Our goal: tune the share of Bi replaced by Sb until the lattice parameter a of Bi (R-3m) comes to 4.601 Å, to within 0.002 Å. Each run is a PBEsol calculation done in CP2K 2026.2. The settings we can run are 0, 3.12, 6.25 and 12.5 %, and those are the only ones available to us.

A first run at 6.25 % gives 4.586 Å. The result is too low, and we need a second point to know which way to move. At 12.5 % we get 4.568 Å. The linear estimate from the last two runs is about 1.0 %. We take 0 %, the nearest setting we have, which gives 4.600 Å. That is within the tolerance of the target, so the search ends here.